At which biaxial strain in the (001) plane does the in-plane stress of Ba2TiSnO6 (Fm-3m) reach -3.11 GPa, within 0.60 GPa? Calculations with PET-OMat-S+D3(BJ) in UPET 0.3.1 answer this. Values are available at -2, -1, +1 and +2 %. Other settings have no entries.

The search begins at +2 %, with a result of 5.33 GPa. So far the result is too high. We know that more stretching needs more tensile stress. This points to -1 %, which gives -3.14 GPa. This is close enough to -3.11 GPa. The search is complete. The runs can be interpolated. This puts exactly -3.11 GPa at about -0.99 %.